### Finding a chosen net spin moment per atom among films that contain iron

Which of these 14 films that contain iron has a net spin moment per atom of 1.637 μB, within 0.080 μB? The net spin moment per atom is calculated with PBEsol in VASP, one candidate at a time.

From earlier calculations, the candidates have the following values of density of states near the Fermi level.

```
candidate	crystal structure	film	DOS within 0.2 eV of the Fermi level (states/eV per atom)
MgFeCuMo(110)	P4mm	5.6 Å	1.099
Mn2Fe3(001)	–	13 Å, Mn at the surface	1.156
Fe2NiCu3(010)	–	11 Å, Fe at the surface	0.832
Fe2Au(111)	–	7 Å, Fe at the surface	1.551
CsFe2SiAs(100)	I4mm	5.5 Å	0.480
Ga2Fe3B10(010)	–	8 Å, Ga at the surface	0.257
V2MnFe(110)	P4/mmm	4.0 Å	1.056
Fe3Co2(010)	Fmmm	7.9 Å	1.143
FeO(101)	P4_2/mmc	4.8 Å	0.647
FeTe2(010)	–	9 Å, Te at the surface	0.975
FeCoPd(110)	I4mm	7.8 Å	1.093
Fe4Ni(100)	C2/m	11.5 Å	1.129
Fe3Si(110)	Fm-3m	3.9 Å	1.104
Al3Fe2Ni5(110)	–	10 Å, Fe at the surface	0.779
```

As a guide, earlier results show that films that contain iron with a higher density of states near the Fermi level mostly have a larger net spin moment per atom. A first calculation for Al3Fe2Ni5(110) yields a net spin moment per atom of 0.694 μB. To bring the value up, a crystal with a higher density of states near the Fermi level is needed. Mn2Fe3(001), with a density of states near the Fermi level of 1.156 states/eV per atom, gives 1.889 μB. From a straight line through the last two points, the target corresponds to a density of states near the Fermi level of roughly 1.076 states/eV per atom. Among the remaining crystals, FeCoPd(110) with 1.093 states/eV per atom comes closest. It gives 1.652 μB. That matches 1.637 μB within the tolerance, so this crystal is the one sought, found after three runs.